# Screening crystals that contain zinc by band gap

I look among 9 crystals that contain zinc for one with a band gap of 4.15 eV within 0.10 eV, calculating each candidate in turn with PBE0+SOC in the unnamed code.

Earlier calculations provide the mean nearest-neighbour distance for each candidate, as follows.

| candidate | mean nearest-neighbour distance (Å) |
|---|---|
| TiZn2SnO6 (R3) | 1.95 |
| Mg2Zn3SeS4 (I-4m2) | 2.40 |
| HfTiZn2O6 (R3) | 1.96 |
| TiZn2PbO6 (R3) | 1.96 |
| TiZn2GeO6 (R3) | 1.89 |
| Zn3Cd2SeS4 (I-4m2) | 2.43 |
| Zn3Hg2SeS4 (I-4m2) | 2.43 |
| ZrTiZn2O6 (R3) | 1.96 |
| Zn3Be2SeS4 (I-4m2) | 2.25 |

I chose candidates with this in mind: among crystals that contain zinc, earlier results show that the band gap is mostly smaller where the mean nearest-neighbour distance is larger.

Zn3Cd2SeS4 comes first, and its band gap is 2.86 eV. The last result falls short, so I turn to Zn3Be2SeS4, whose mean nearest-neighbour distance of 2.25 Å is smaller. This gives 4.50 eV. Too high, so next comes Mg2Zn3SeS4 with a larger mean nearest-neighbour distance of 2.40 Å, giving 4.09 eV. This crystal meets the target of 4.15 eV, which ends the search.